# Finding the thickness of a film with (001) faces that gives LaBiO4 (C2/c) a wanted minimum direct gap

Question: what thickness of a film with (001) faces gives LaBiO4 (C2/c) a minimum direct gap of 1.69 eV, within 0.03 eV? Runs at several settings with r2SCAN+D3(BJ)-ATM in the unnamed code answer it. The calculations are limited to 4.1, 6.2, 8.3 and 10.3 Å, and no other settings are possible.

At 8.3 Å the result is 1.26 eV.
The value is below the target. With a single point the direction is not yet known, so we try 4.1 Å next and get 1.68 eV.
With this, the target 1.69 eV is met within the tolerance. The search is complete.